Finding the biaxial strain in the (001) plane that gives Zr2HfTiO8 (P-1) a chosen band gap

For Zr2HfTiO8 (P-1), the band gap should reach 2.986 eV, within 0.007 eV. The biaxial strain in the (001) plane needed is found with r2SCAN in VASP 6.6.1. Calculations are available only at -3, -1.5, 0, +1.5 and +3 %.

At +3 %, the first run gives 2.841 eV. Too low at the end of the range: the first run leaves only one side to search. Running 0 % next gives 2.924 eV. Continuing in the same direction, a run at -3 % gives 2.982 eV. This is within the tolerance, so the search ends after three runs.